## Search over pressure for a wanted lattice parameter c of Al7GaP4N4 (Pm)

The aim was to find the pressure at which the lattice parameter c of Al7GaP4N4 (Pm) reached 11.32 Å, within 0.01 Å. Calculations with PBEsol in VASP 6.6.1 were used to answer this. Runs were possible only at the following settings: 0, 2, 4 and 6 GPa.

At 0 GPa, the first run gave 11.47 Å. The run left the value too high. As pressure usually shortens the lattice parameters, the setting was moved to 2 GPa, and the result was 11.41 Å. The previous step moved in the right direction without reaching the target, so the search continued at 6 GPa, which gave 11.32 Å. The target was reached at 6 GPa, with 11.32 Å, after three runs.